We want the share of Zn replaced by Cd at which ZnO (zinc blende) has a longitudinal speed of sound of 5.296 km/s, to within 0.070 km/s, and we find it with SevenNet-l3i5 calculations in SevenNet. The choice is limited to the settings that can actually be calculated, namely 0, 25, 50, 75 and 100 %.

A first calculation at 100 % yields 4.509 km/s. The opening run sat at one end of the range of settings, and its value was too low. With only one direction left to explore, we move to 50 %, which produces 4.990 km/s. On a straight line through the last two points, the target sits at about 18 %. The closest setting available is 25 %, with a result of 5.315 km/s. That is within the tolerance, so the search ends here after three runs.